Among 13 crystals that contain cadmium, which reaches a band gap of 0.555 eV to within 0.060 eV? Calculations with GPAW 26.7.0 at the PBE level, one crystal at a time, decide it. Known values of the mean atomic mass for the candidates:

| candidate | structure | mean atomic mass (u) |
|---|---|---|
| TiCdSi2O7 | C2 | 30 |
| Mg3Zn2Cd3O8 | Pmm2 | 42 |
| LuAlCdC2 | P-4m2 | 68 |
| Mn2CdFe4Ge | R-3m | 65 |
| Cd2AsBr | P3m1 | 95 |
| Zn3CdTeS3 | Pmm2 | 67 |
| Mg3CdS4 | Pm-3m | 39 |
| AlTlCdTe4 | I-4 | 122 |
| In3Cd | P6_3/mmc | 114 |
| MnCdTe2 | P-4m2 | 106 |
| Zn5CdS6 | P3m1 | 53 |
| In2CdSe4 | Ama2 | 94 |
| CdSnTe2 | Cmmm | 122 |

Following earlier results for crystals that contain cadmium, in which a higher mean atomic mass mostly came with a smaller band gap, the choice is made accordingly.

1. First up is TiCdSi2O7: 2.870 eV.
2. Since the value is too high, we pick AlTlCdTe4 with its higher mean atomic mass (122 u) and obtain 0.463 eV.
3. Below the target, hence In3Cd next, whose mean atomic mass of 114 u is lower. Result: 0.000 eV.
4. The result for In3Cd went against the expected trend, so factors besides the mean atomic mass matter. The search goes on. Since the value is too low, we pick In2CdSe4 with its lower mean atomic mass (94 u) and obtain 0.527 eV.

The result is within tolerance, so this is the crystal sought, and the search ends after four runs.